The strain normal to the plane of AlIn4Sb3P2 (Imm2) should come to −1.26 %, within 0.10 %. The biaxial strain in the (001) plane that achieves this is sought with MACE-MPA-0 in MACE. At -1, -0.5, +0.5 and +1 % a run is possible, and at no other setting.

A first calculation at +0.5 % returns −0.66 %.

So far the result is too high, and a crystal that is stretched in a plane usually gets thinner across it. That points to +1 %, which gives −1.31 %.

That meets the target: +1 %, with −1.31 %, after two runs.